The target is a volume per atom of 27.20 Å³, within 0.40 Å³, and the candidates are 13 crystals that contain sulfur. Calculations with rev-vdW-DF2 in VASP are run for one of them at a time. The table below lists the known mean atomic mass of each candidate.

```
candidate	mean atomic mass (u)
BiSbS3 (R3m)	85.38
Cr4S3Cl4O (Pmm2)	38.50
Mg2SO4 (P2/c)	20.67
ZrSnSeS3 (P3m1)	64.18
VMo3SeS7 (P3m1)	53.52
BiSbSeS2 (R3m)	94.77
ReMoSeS3 (P3m1)	76.22
Hg3SnS4 (P4/mmm)	106.09
Bi6Te3Se2S4 (Cm)	128.19
ZrHf2Te3Se2S (Cm)	113.45
PbSnS2 (Pmc2_1)	97.51
WS2 (Pa-3)	82.65
MoSn2Se3S3 (Cm)	74.05
```

For crystals that contain sulfur, earlier results suggest that where the mean atomic mass is higher, the volume per atom is mostly larger as well. That points us toward the next candidate.

1. First we calculate Cr4S3Cl4O and obtain 18.98 Å³.
2. That is too low, so we turn to a crystal with a higher mean atomic mass: PbSnS2, whose mean atomic mass is 97.51 u. It gives 25.41 Å³.
3. From a linear estimate based on the last two results, the target lies at a mean atomic mass of about 113.94 u. The nearest remaining candidate, ZrHf2Te3Se2S with 113.45 u, gives 27.26 Å³.

This crystal satisfies the requirement, and we can stop after three runs.